Among 11 crystals of space group Ama2, I searched for one whose transverse speed of sound equals 1.3 km/s to within 0.1 km/s, using PET-MAD-S 1.6 calculations in UPET, one candidate at a time. The table below gives the mean nearest-neighbour distance of every candidate, taken from earlier calculations.

```
candidate	mean nearest-neighbour distance (Å)
ZnCu2GeSe4	2.4031
CuAg2AsSe4	2.4252
ZnBePb2As4	2.4084
HfNbN2	2.2288
GaInCdS4	2.3334
Ba2SnS4	2.5862
NbW3	2.6240
Ga2CdS4	2.3041
ZnBeGeSnP4	2.2989
Mg2AlAgS4	2.3314
SnPb2S4	2.5443
```

For crystals of space group Ama2, earlier calculations show that the transverse speed of sound mostly falls as the mean nearest-neighbour distance rises: a larger mean nearest-neighbour distance usually comes with a lower transverse speed of sound. This guided my choice. The transverse speed of sound of ZnCu2GeSe4, the first candidate, is 2.2 km/s. The value is above the target. Moving to a larger mean nearest-neighbour distance, I calculated SnPb2S4, whose mean nearest-neighbour distance is 2.5443 Å, and found 1.3 km/s. With this result, the crystal meets the target value 1.3 km/s, and no further candidates were needed.